## Worked example: choosing among films with (100) faces by ionisation energy

The task is to pick from 11 films with (100) faces the one whose ionisation energy comes within 0.100 eV of 6.859 eV. Calculations with r2SCAN in VASP 6.6.1 are run for one candidate at a time. The calculations were done on structures relaxed beforehand with a separate method, PBE.

Earlier calculations give the band gap of each candidate, as listed in the table below.

| candidate | crystal structure | film | band gap (eV) |
|---|---|---|---|
| Si(100) | C2/m | 10.4 Å, H-capped | 1.374 |
| Ta2O5(100) | Pmmn | 9.7 Å | 2.695 |
| Si2CN4(100) | Aea2 | 13.8 Å | 4.227 |
| Al3Sb2P(100) | I-4m2 | 10.6 Å | 0.646 |
| Al2O3(100) | C2/m | 5.8 Å | 4.898 |
| Zr3S2O4(100) | – | 7 Å, S at the surface | 1.704 |
| YNbO4(100) | P2_1 | 5.2 Å | 3.169 |
| TiO2(100) | rutile | 13.9 Å | 2.571 |
| Mg4ZnS5(100) | C2/m | 10.6 Å | 1.630 |
| HfSnO4(100) | P-42_1m | 9.7 Å | 2.869 |
| ZrGeO4(100) | I-4m2 | 7.7 Å | 3.206 |

Earlier results for films with (100) faces show that those with a larger band gap mostly have a higher ionisation energy, and we use this to guide the choice among the candidates.

1. The search opens with YNbO4(100), whose ionisation energy is 7.131 eV.
2. The value lies above the target, so the next candidate should have a smaller band gap. We take HfSnO4(100), with 2.869 eV, and obtain 8.223 eV.
3. The step to HfSnO4(100) went against the rule of thumb and away from the target. The band gap alone does not settle the matter, so we go on. We are above the target and therefore move to a smaller band gap. For Si(100), at 1.374 eV, we find 5.019 eV.
4. From a linear estimate through the last two results, the target should lie at a band gap near 2.233 eV. Of the candidates still open, TiO2(100) at 2.571 eV is nearest. It gives 7.973 eV.
5. If the last two results are joined by a straight line, the target falls at a band gap of about 2.120 eV. The remaining candidate closest to this is Zr3S2O4(100), with 1.704 eV, and we find 6.932 eV.

With this result the search ends, since the crystal matches the target of 6.859 eV.